### Adjusting strain along [0001] under uniaxial stress to reach a target Fermi velocity in MgB2 (P6/mmm)

This search looks for the strain along [0001] under uniaxial stress that brings the Fermi velocity of MgB2 (P6/mmm) to 8.413 ×10⁵ m/s within 0.006 ×10⁵ m/s. All runs use PBEsol in the unnamed plane-wave code. Runs are possible only at the following settings: -1.6, -0.8, 0, +0.8 and +1.6 %.

The first run, at 0 %, gives 8.447 ×10⁵ m/s. Next comes −0.8 %, because the value is too high and one run alone does not tell which way to go. This gives 8.483 ×10⁵ m/s. Following a linear estimate from the last two results, the target lies near +0.76 %, so the next run is at +0.8 %. It gives 8.415 ×10⁵ m/s. With this result inside the tolerance, no further runs are needed.